The question is which biaxial strain in the (001) plane gives Hf2SiSnO8 (I-4m2) a density of 6.878 g/cm³, within 0.030 g/cm³. It is answered by calculations with PBE, carried out in VASP 6.6.1. Calculations are available only at the following settings: -3, -1.5, 0, +1.5 and +3 %.

At 0 %, the first run yields 7.183 g/cm³. It is known that stretching a crystal usually lowers its density. With the current value too high, the next run therefore uses +1.5 % and returns 7.037 g/cm³.

A linear estimate from the last two runs puts the target at about +3.1 %. The closest setting available is +3 %, and it gives 6.892 g/cm³. As this falls within the tolerance, the search is complete.